**Adjustment of shear strain between [1-100] and [11-20] toward a set band gap for GaN (wurtzite)**

The aim was to find the shear strain between [1-100] and [11-20] at which the band gap of GaN (wurtzite) reached 1.836 eV, within 0.010 eV. Calculations with PBEsol in VASP 6.6.1 were used. Runs were possible only at 0, +2.25, +4.5 and +6.75 %.

A first calculation at 0 % returned 1.901 eV. An initial value above the target, obtained at the limit of the range, left settings on only one side to try. Next was +2.25 %: 1.831 eV. This was close enough to 1.836 eV to end the search. In total it took two runs.